The aim of this search is a minimum direct gap of 3.44 eV within 0.07 eV among 9 crystals of space group Amm2 that contain oxygen. The minimum direct gap of each candidate was calculated individually with PBEsol in Quantum ESPRESSO 7.5. From earlier calculations, I have the following values of formation energy for the candidates.

```json
[
  {"candidate": "Li8GeSnO8", "formation energy (eV/atom)": -1.976},
  {"candidate": "KScTi2O6", "formation energy (eV/atom)": -2.996},
  {"candidate": "MgSiAs2O8", "formation energy (eV/atom)": -1.706},
  {"candidate": "TaSbO5", "formation energy (eV/atom)": -2.052},
  {"candidate": "Sr2ZrTiO6", "formation energy (eV/atom)": -3.297},
  {"candidate": "ZnBe3O4", "formation energy (eV/atom)": -2.371},
  {"candidate": "MgSiSb2O8", "formation energy (eV/atom)": -1.584},
  {"candidate": "Li8TiSnO8", "formation energy (eV/atom)": -2.182},
  {"candidate": "Hf4ZnCdO10", "formation energy (eV/atom)": -2.974}
]
```

Among crystals of space group Amm2 that contain oxygen, a higher formation energy has mostly gone with a smaller minimum direct gap in earlier results, and I chose candidates accordingly.

1. The first candidate is Hf4ZnCdO10, whose minimum direct gap comes out as 3.61 eV.
2. The value is above the target. Moving to a higher formation energy, I calculated ZnBe3O4, whose formation energy is -2.371 eV/atom, and found 3.56 eV.
3. Since the result exceeds the target, the next candidate has a higher formation energy. I took Li8TiSnO8 (-2.182 eV/atom) and obtained 3.43 eV.

That is within the tolerance of the target, and I stopped the search at this crystal.